# A target lattice parameter a for MgTiB4 (P6/mmm): search over the share of B replaced by C

The share of B replaced by C is sought at which the lattice parameter a of MgTiB4 (P6/mmm) reaches 3.08 Å, within 0.01 Å. This is answered by calculations with SevenNet-0 in SevenNet. No settings other than 0, 2.78, 6.25 and 25 % can be used for the runs.

The first run is made at 25 %. It gives 2.93 Å. Too low a value was returned by the first run. That run had been made at an extreme setting. For this reason the remaining candidates all lie on one side, and 2.78 % is taken next. The result is 3.06 Å.

The step went the right way. It fell short, so 0 % is taken next. It gives 3.08 Å. This lies within the tolerance of the target. The search is finished after three runs.